# Search over biaxial strain in the (0001) plane for a target volume per atom of GaInAsP (R3m)

For GaInAsP (R3m), the biaxial strain in the (0001) plane was sought at which the volume per atom equalled 24.943 Å³ to within 0.050 Å³. The volume per atom was calculated with MACE-MPA-0 using MACE. No settings other than -1.5, -0.75, 0, +0.75 and +1.5 % could be used for the runs.

A first calculation was carried out at 0 % and gave 25.222 Å³. The current value was too high, and because stretching a crystal usually gives it more volume, the search turned to the side this implied. At −1.5 % the result was 24.688 Å³. A linear estimate from the last two runs placed the target near −0.78 %. The run was made at the closest available setting, −0.75 %, and gave 24.955 Å³. As this was within the tolerance, the search stopped at that point.

The runs described above are listed below in the order in which they were made.

| strain (%) | volume per atom (Å³) |
|---|---|
| 0 | 25.222 |
| −1.5 | 24.688 |
| −0.75 | 24.955 |